At what biaxial strain in the (010) plane does the density of ZnCd2C3N6 (C2/m) reach 4.629 g/cm³, within 0.009 g/cm³? Calculations with PET-MAD-S 1.6 in UPET 0.3.1 are used to answer this. Results can be obtained at -1, 0, +1 and +2 % and at no other setting.

The first calculation, at -1 %, yields 4.688 g/cm³. Given that stretching a crystal usually lowers its density, a value that is too high points towards 0 %. The run at that setting gives 4.645 g/cm³. The change was in the right direction but too small, and +1 %, further along, is tried next, giving 4.600 g/cm³. The search ends without a setting within the tolerance. Neighbouring settings 0 % and +1 % give results on either side of 4.629 g/cm³. Of these, 0 % is closer, with 4.645 g/cm³. Interpolating linearly places the target at about +0.4 %.

All runs are summarised in the table below, in chronological order.

| strain (%) | density (g/cm³) |
|---|---|
| -1 | 4.688 |
| 0 | 4.645 |
| 1 | 4.600 |